Which of 10 crystals of space group Fmm2 that contain selenium has a shear modulus of 22.75 GPa, within 0.60 GPa? Candidates were calculated one at a time using r2SCAN in the unnamed code.

Values of volume per atom for all candidates, taken from previous calculations, were as follows.

| candidate | volume per atom (Å³) |
|---|---|
| K3PSe2S2 | 29.51 |
| ZnCd3Te2Se2 | 30.22 |
| Ga2Ag2TeSe3 | 26.19 |
| In2Ag2TeSe3 | 29.42 |
| Na3PSe2S2 | 22.98 |
| ZnCu2PbSe2S2 | 22.24 |
| ZnCu2SnSe2S2 | 21.40 |
| Zn3CdTe2Se2 | 27.05 |
| Sc2Ag2TeSe3 | 29.05 |
| TiZnCu2Se2S2 | 20.31 |

Previous results for crystals of space group Fmm2 that contain selenium had shown that a larger volume per atom was mostly accompanied by a lower shear modulus, and the next pick was based on this.

The search started with Ga2Ag2TeSe3, which gave 17.49 GPa.

To bring the value up, a smaller volume per atom was needed. Na3PSe2S2, at 22.98 Å³, was calculated and returned 12.66 GPa.

With Na3PSe2S2, the value moved away from the target even though the volume per atom suggested otherwise. The search continued with this in mind. To bring the value up, a smaller volume per atom was needed. ZnCu2SnSe2S2, at 21.40 Å³, was calculated and returned 29.03 GPa.

The last two results, joined by a straight line, indicated a volume per atom of roughly 22.01 Å³. The next candidate was ZnCu2PbSe2S2 (22.24 Å³), giving 22.68 GPa.

This crystal matched the requirement, and the search ended after four runs.